The question is which of 10 crystals of two elements has a maximum atomic spin moment of 2.529 μB, within 0.090 μB. It is answered by calculating the maximum atomic spin moment of the candidates one by one, with PW91 in VASP 6.6.1. The structures were not relaxed in these calculations. They had already been relaxed with PBEsol. The density of states near the Fermi level of each candidate is known from earlier calculations and is listed in the following table.

| candidate | structure | DOS within 0.2 eV of the Fermi level (states/eV per atom) |
|---|---|---|
| Fe3Pt | Cu3Au type | 1.238 |
| CrNi3 | R-3m | 1.515 |
| VSe | rock salt | 1.530 |
| CoPd | WC type | 1.047 |
| CrNi3 | I4/mmm | 0.969 |
| CrNi3 | P-6m2 | 1.544 |
| VSe | wurtzite | 0.755 |
| VSe | NiAs type | 1.030 |
| FeCo | WC type | 1.765 |
| NiPd | R-3m | 1.587 |

The choice of candidates can be guided by earlier results for crystals of two elements. In those, the maximum atomic spin moment was mostly smaller when the density of states near the Fermi level was higher. A value of 0.001 μB is obtained for FeCo, the first candidate. A lower density of states near the Fermi level should bring the value up, so CrNi3 (I4/mmm) is chosen, with 0.969 states/eV per atom. Its result is 1.155 μB. This result is too low, so a crystal with a lower density of states near the Fermi level is chosen next: VSe (wurtzite), whose density of states near the Fermi level is 0.755 states/eV per atom. It gives 2.543 μB. This crystal is therefore the one that was looked for, and the search is complete.